Finding the biaxial strain in the (11-20) plane that gives ZnSnN2 (R3m) a chosen volume per atom

We seek the biaxial strain in the (11-20) plane at which ZnSnN2 (R3m) has a volume per atom of 14.099 Å³, within 0.020 Å³. The calculations use PBE+D3(BJ) in CP2K. The search is limited to the settings 0, +0.75, +1.5 and +2.25 %.

The search begins at +2.25 %. This gives 14.386 Å³.
The value so far is too high. We know that stretching a crystal usually gives it more volume. The next setting is therefore +1.5 %. It gives 14.235 Å³.
A straight line through the last two runs reaches the target at about +0.82 %. The nearest available setting is +0.75 %. It gives 14.087 Å³.
The target of 14.099 Å³ is met within the tolerance. The search stops here.